Which of 12 crystals of space group P-6m2 has a Debye temperature of 245.5 K, within 6.0 K? The Debye temperature is calculated with LDA in GPAW, one candidate at a time. Values of volume per atom from prior calculations are available for all candidates:

| candidate | volume per atom (Å³) |
|---|---|
| BaAgAs | 26.110 |
| BaPdAs | 24.719 |
| Y4AsPS3 | 23.384 |
| BaNaAs | 29.096 |
| Ba2AgAuBi2 | 30.812 |
| CaScGeH | 18.079 |
| BaLiAs | 25.501 |
| Al3Rh | 14.864 |
| SrLiAs | 22.692 |
| BaScGeH | 21.160 |
| SrScGeH | 19.521 |
| CaLiAs | 20.191 |

For crystals of space group P-6m2, previous results indicate that the Debye temperature is mostly lower where the volume per atom is larger. Candidates are chosen accordingly.

The calculation for SrLiAs, the first candidate, gives a Debye temperature of 319.3 K.

The value lies above the target. The next candidate has a larger volume per atom: BaNaAs, at 29.096 Å³, which gives 192.5 K.

From a straight line through the last two points, a volume per atom of about 26.419 Å³ is expected to meet the target. BaAgAs comes closest at 26.110 Å³ and gives 246.3 K.

The crystal therefore meets the requirement, and the search stops after three runs.